Target: a bulk modulus of 50.28 GPa within 9.00 GPa. Candidates: 10 crystals of two elements. Calculations: r2SCAN, the unnamed code, one at a time. Earlier calculations give the following values of mean nearest-neighbour distance for the candidates.

\begin{tabular}{lrr}
\hline
candidate & structure & mean nearest-neighbour distance (Å) \\
\hline
Ti3Ru2 & I4/mmm & 2.644 \\
GeC & wurtzite & 1.974 \\
GeO2 & Pbcn & 1.866 \\
AgBr & rock salt & 2.893 \\
ZrCo2 & cubic Laves & 2.558 \\
TaAg4 & I4/m & 2.842 \\
ScAs & rock salt & 2.737 \\
ReO3 & ReO3 type & 1.873 \\
TiMo3 & Pm-3n & 2.586 \\
AcLa7 & Fm-3m & 3.769 \\
\hline
\end{tabular}

In earlier results for crystals of two elements, the bulk modulus is mostly lower where the mean nearest-neighbour distance is larger. This is used to select among the candidates.

Run 1, Ti3Ru2: 195.86 GPa. Too high. Next candidate, larger in mean nearest-neighbour distance: AcLa7 (3.769 Å), with 23.02 GPa. Too low. Next candidate, smaller in mean nearest-neighbour distance: TaAg4 (2.842 Å), with 136.42 GPa. The result exceeds the target. Next: AgBr, whose mean nearest-neighbour distance is larger (2.893 Å). Result: 45.45 GPa. This meets the target of 50.28 GPa, so the search ends with this crystal.